# Which of the crystals that contain niobium reaches the wanted density of states near the Fermi level

Among 13 crystals that contain niobium, one with a density of states near the Fermi level of 0.320 states/eV per atom (tolerance 0.020 states/eV per atom) is wanted. Candidates are calculated singly with LDA in GPAW.

Earlier calculations give the following values of mean nearest-neighbour distance for the candidates.

```
candidate	structure	mean nearest-neighbour distance (Å)
NbB2	P6/mmm	1.9854
TaNbRuW	F-43m	2.7184
NbMo	CsCl type	2.7436
TaNbMoC2	R3m	2.1301
NbTe2	R3m	2.7539
ScNbSe4	P-6m2	2.6154
NbRuGe	P-6m2	2.5662
Ti3NbSi4	Pmmm	2.5706
TaNbCrC3	I4mm	2.0796
NbP	NiAs type	2.5080
ZrNbC2	P4/mmm	2.2513
NbAlRh2	P4/mmm	2.6010
NbP	rock salt	2.4946
```

Among crystals that contain niobium, a larger mean nearest-neighbour distance has mostly gone with a higher density of states near the Fermi level in earlier results. The search uses this to pick candidates.

We start with TaNbCrC3. Its density of states near the Fermi level comes out as 0.521 states/eV per atom.

Above the target, so the search turns to a smaller mean nearest-neighbour distance. NbB2, at 1.9854 Å, yields 0.319 states/eV per atom.

It is the crystal that was looked for, found after two runs.